Search over pressure for a given density of CaC2 (I4/mmm)

This part of the data set records a search for the pressure that brings the density of CaC2 (I4/mmm) to 2.784 g/cm³, to within 0.030 g/cm³, using calculations with r2SCAN+D3(BJ) in GPAW. Calculations in this data set can be run only at 0, 5, 10, 15 and 20 GPa, and no intermediate settings are available.

The first run, at 15 GPa, gives 2.681 g/cm³.

The result up to here was too low. Given that pressure raises the density, the appropriate next setting was 20 GPa, and it gave 2.787 g/cm³.

With this the search was complete, since the result is within the tolerance.

The interpolated setting for exactly 2.784 g/cm³ lies at about 19.86 GPa.